## Tuning the lattice parameter b of Ag2As2Te3S3 (Cm) by share of Te replaced by Se

Using PBE in CP2K 2026.2, we look for the share of Te replaced by Se at which the lattice parameter b of Ag2As2Te3S3 (Cm) comes to 8.25 Å, with a tolerance of 0.02 Å. For this question, the available settings are 0, 33.3, 66.7 and 100 %, and we cannot compute any values in between.

At 0 %, our first run yields 8.31 Å.

I start at one end of the range, and the result is too high. This leaves settings on one side only. With 33.3 %, the value becomes 8.22 Å. The target of 8.25 Å lies between the results for 0 % and 33.3 %, two neighbouring settings, but neither result falls within the tolerance. The closest is 33.3 %, with 8.22 Å. A straight line between the two results reaches the target at about 22 %.